The aim was to find the thickness of a film with (100) faces at which the mean nearest-neighbour distance of La2CuO4 (I4/mmm) reached 2.166 Å, within 0.002 Å. Each run was a MACE-MPA-0 calculation in MACE 0.3.16. Only 4, 6, 8 and 10 Å were available as settings for the runs.

The first calculation was done at 8 Å and gave 2.158 Å. The result lay below the target, and a second point was needed to find the direction. At 4 Å the value was 2.135 Å. The last step went the wrong way, so the next run was at 10 Å, on the other side. It gave 2.167 Å. Since this lay within the tolerance, the search was complete.

Every run mentioned above appears in the table below, in the order it was made.

```
thickness (Å),mean nearest-neighbour distance (Å)
8,2.158
4,2.135
10,2.167
```